**The pressure that gives CaS (rock salt) a chosen minimum direct gap**

Task: find the pressure at which the minimum direct gap of CaS (rock salt) reaches 2.91 eV, within 0.01 eV. Calculations with PBEsol in VASP 6.6.1 answer this. At 0, 1, 2, 3 and 4 GPa a run is possible, and at no other setting.

At 0 GPa, the first result is 3.00 eV. Already at an end of the range, the first run gave a value that is too high. That leaves settings on one side only. Next is 1 GPa, which gives 2.97 eV. Drawing a straight line through the last two results puts the target at about 3.0 GPa. The run at 3 GPa, the nearest setting, gives 2.91 eV. That is within the tolerance of the target, so the search ends.

Every run mentioned so far is collected in the following table, first to last.

```
pressure (GPa)  minimum direct gap (eV)
0                                  3.00
1                                  2.97
3                                  2.91
```